We look for the biaxial strain in the (001) plane that gives ScAlN2 (C2/m) a band gap of 0.582 eV, within 0.005 eV. Each run is a PBEsol calculation in FLEUR MaX-R8.1. Runs were possible at a fixed set of settings only. These were 0, +1, +2 and +3 %.

A first calculation at 0 % gives 0.675 eV. The first run sat at one end of the range of settings, and its value was too high. That leaves only settings on one side. The next run uses +1 %. It gives 0.639 eV. A straight line through the last two runs hits the target at about +2.6 %. The nearest available setting is +3 %. It gives 0.581 eV. The target is reached, and the search ends after three runs.

Here are all the runs from this search, in the order they were carried out.

```
strain (%)  band gap (eV)
0                   0.675
1                   0.639
3                   0.581
```